Using PBE+D3(BJ) in VASP 6.6.1, I went through 11 crystals of the CsCl type one at a time to find one with a density of 17.2 g/cm³, allowing 0.4 g/cm³. I already had the mean atomic mass for all candidates:

```
candidate  mean atomic mass (u)
CuO                        39.8
PbSe                      143.1
LiPb                      107.1
NaH                        12.0
LiAg                       57.4
BiS                       120.5
CsI                       129.9
ZnCu                       64.5
TaRu                      141.0
VMn                        52.9
HfPt                      186.8
```

I relied on a trend seen in earlier results for crystals of the CsCl type: a higher mean atomic mass mostly came with a higher density.

The search began with NaH, for which I got 1.6 g/cm³. Too low, so I moved to a higher mean atomic mass and tried HfPt, whose mean atomic mass is 186.8 u. The result was 17.3 g/cm³. Since that was close enough to 17.2 g/cm³, this crystal was the one sought.